For Al2InN3 (Cmc2_1), the question was which biaxial strain in the (001) plane would bring the mean nearest-neighbour distance to 1.933 Å, within 0.002 Å. Runs with r2SCAN in VASP 6.6.1 were made to settle it. The available settings were -2, -1, 0, +1 and +2 %, and no calculations were made between or beyond them.

The first run, at +1 %, gave 1.945 Å. At this stage the value was too high. It is known that stretching a crystal usually moves its atoms apart. The search therefore continued with -1 %, and the result was 1.923 Å. Treating the last two results as lying on a straight line gave an estimate of about -0.1 %, so the next run was made at 0 %, yielding 1.934 Å. At 0 %, the value of 1.934 Å met the target, and three runs had been needed in all.